# Search for a target work function among films that contain manganese

We sought the crystal among 14 films that contain manganese whose work function is 5.6 eV, within 0.1 eV. The work function was calculated for one candidate at a time with PBE in Quantum ESPRESSO 7.5. Previous calculations give the mean nearest-neighbour distance of all candidates. They are summarised in the table that follows.

```
candidate       crystal structure                     film  mean nearest-neighbour distance (Å)
MnSi(001)                   P2_13                    9.0 Å                               2.3331
MnAl2Cu(110)               P4/mmm                    6.0 Å                               2.5770
MnNi2Ge(110)              Heusler                    6.2 Å                               2.4606
MnB(001)                        –   8 Å, Mn at the surface                               1.9347
MnCoB2(100)                Pmn2_1                    7.6 Å                               1.9357
NbMnP2(10-10)               P-3m1                    8.6 Å                               2.3868
MnCu(11-20)                  R-3m                    7.7 Å                               2.5258
Mn2NiAg(110)               P4/mmm                    6.1 Å                               2.5545
Mn2Fe3Co5(010)                  –  10 Å, Mn at the surface                               2.4196
MnGaNi2(100)               I4/mmm                    7.6 Å                               2.4826
MnO2(001)                  rutile                    7.2 Å                               1.8359
MnFeCoPt(110)                P4mm                    6.1 Å                               2.4892
VMnN2(11-20)                 R-3m                    4.3 Å                               1.9799
MnNiO3(0001)                  R-3                    4.6 Å                               1.8506
```

Earlier results for films that contain manganese show that those with a larger mean nearest-neighbour distance mostly have a smaller work function. This trend guides the choice of candidates.

For the first candidate, VMnN2(11-20), the work function came out as 4.2 eV.

To raise the result, the next candidate needed a smaller mean nearest-neighbour distance. MnO2(001), with 1.8359 Å, gave 5.6 eV.

It is therefore the crystal that was looked for. The search required two runs.